Finding the biaxial strain in the (0001) plane that gives CsLaS2 (R-3m) the wanted volume per atom

Goal: the biaxial strain in the (0001) plane that brings the volume per atom of CsLaS2 (R-3m) to 32.2 Å³, within 0.1 Å³. Each run is a calculation with PET-OMAD-S in UPET 0.3.1. For reference, the settings that can be run are 0, +1, +2 and +3 %. Values in between cannot be computed directly.

Starting at 0 %, the calculation gives 31.4 Å³. So far the result is too low. It is known that stretching a crystal usually gives it more volume. That points to +1 % as the next setting, and it gives 31.8 Å³.

Linearly, the last two runs point to about +2.0 %. The run at +2 %, as close as the settings allow, gives 32.3 Å³. With this result inside the tolerance, the search is complete after three runs.